# The pressure at which Al3GaO6 (R3) reaches a given volume per atom

We look for the pressure that brings the volume per atom of Al3GaO6 (R3) to 8.237 Å³. A deviation of 0.020 Å³ is allowed. The method is LDA, in CP2K 2026.2. The choice of setting is limited to 0, 4, 8 and 12 GPa.

Start at 0 GPa. The result is 8.613 Å³. At this point the value is too high. The next setting follows from a known fact: pressure lowers the volume per atom. So we take 4 GPa. This gives 8.478 Å³. Draw a straight line through the last two results. It meets the target near 11.1 GPa. So the next run is at 12 GPa, which gives 8.235 Å³. This is within the tolerance of the target value. We stop here after three runs.